The question addressed is at which biaxial strain in the (0001) plane the Fermi velocity of VAl (WC type) comes to 3.547 ×10⁵ m/s, within 0.005 ×10⁵ m/s. It is answered with PBEsol calculations in GPAW. Only the settings 0, +1.5, +3 and +4.5 % are available for runs.

At 0 %, a value of 3.585 ×10⁵ m/s is obtained in the first run. The first run was made at one end of the available settings, and its value was too high. Only settings on one side remain, so +1.5 % was run next. It gave 3.576 ×10⁵ m/s.

Since the target was approached but not reached, the next run is made further on, at +3 %, giving 3.549 ×10⁵ m/s. The result is close enough to 3.547 ×10⁵ m/s, so the search is ended. In total, three runs were made.